The task is to find, among 12 crystals that contain hafnium, one whose mean nearest-neighbour distance is 2.1444 Å within 0.0300 Å. Calculations use PET-MAD-S 1.6 in UPET 0.3.1, one crystal at a time. Already available for all candidates is the mean atomic mass:

| candidate | structure | mean atomic mass (u) |
|---|---|---|
| Hf2Si3Ge3C2 | R3m | 68 |
| Hf2Nb3CN4 | Cm | 70 |
| ZrHfTiN3 | I4mm | 60 |
| Hf3P4 | C2/m | 94 |
| Zr2HfTaSi4 | Pmmm | 82 |
| HfGeO4 | P6_3mc | 53 |
| HfNbCN | P3m1 | 74 |
| ZrHf2TiN4 | Pmm2 | 69 |
| HfTiO4 | P2_1/c | 48 |
| Zr2Hf3Ti2Si5 | C2 | 80 |
| Hf4C3N | Pm-3m | 96 |
| Hf3Al3C5 | P6_3/mmc | 61 |

Among crystals that contain hafnium, a higher mean atomic mass has mostly gone with a larger mean nearest-neighbour distance in earlier results, and the choice follows this. The search starts with Hf2Nb3CN4, which gives 2.1919 Å. The result exceeds the target, so the search moves to a lower mean atomic mass: Hf2Si3Ge3C2 (68 u) yields 2.1725 Å. This is the crystal the search was for, and no further candidate is checked.